## Band gap across crystals that contain mercury: looking for a match to the target

Using PBE+D4 in CP2K, the band gap was calculated for one candidate at a time, to find which of 15 crystals that contain mercury reaches 1.027 eV, within 0.040 eV. Previous calculations already provide the mean nearest-neighbour distance for all candidates. They are collected in the table.

```
candidate      structure  mean nearest-neighbour distance (Å)
HgCdTe2            P-4m2                                2.841
ZnHg3         Cu3Au type                                3.143
Cd3HgSe4              Pm                                2.664
ZnHg3              Fm-3m                                3.093
HgF2              rutile                                2.160
CdHgTeS             Pmm2                                2.644
Mg3ZnHg2S6          P3m1                                2.454
ZnHgS2             P-4m2                                2.402
Zn5HgTe4Se2         P3m1                                2.574
HgAs2O6            P-31m                                1.928
HgO                 Pnma                                2.077
HgZnTe2            P-4m2                                2.709
Zn3CdHgTe5            Cm                                2.683
Hg4Te3Se           P-43m                                2.763
HgTe         zinc blende                                2.851
```

Among crystals that contain mercury, a larger mean nearest-neighbour distance has mostly gone with a smaller band gap in earlier results, and the search uses this. First in line is ZnHg3 (Cu3Au type). Its band gap is 0.000 eV. The result lies below the target. We therefore moved to a smaller mean nearest-neighbour distance and tried HgO (2.077 Å), which gives 1.008 eV. That settles it. This crystal is the one looked for, after two runs in total.